# Effect of strain along the line at right angles to a shortest lattice vector under uniaxial stress on the electron affinity of InS (single layer)

At which strain along the line at right angles to a shortest lattice vector under uniaxial stress does the electron affinity of InS (single layer) reach 4.59 eV, within 0.01 eV? Calculations with PBEsol in the unnamed code answer this. The data set covers 0, +0.8, +1.6 and +3.2 % and no other settings.

At 0 %, the first run gives 4.52 eV. The first run used a setting at one end of the range. Its result was too low. Only settings on one side are left. The next run uses +0.8 % and gives 4.55 eV. The last two runs give a linear estimate of about +1.87 %. The next run is at +1.6 %, the nearest available setting. It gives 4.58 eV. This is close enough to 4.59 eV. The search is complete.

The table below lists all runs described above, in the order they were made.

| strain (%) | electron affinity (eV) |
|---|---|
| 0 | 4.52 |
| 0.8 | 4.55 |
| 1.6 | 4.58 |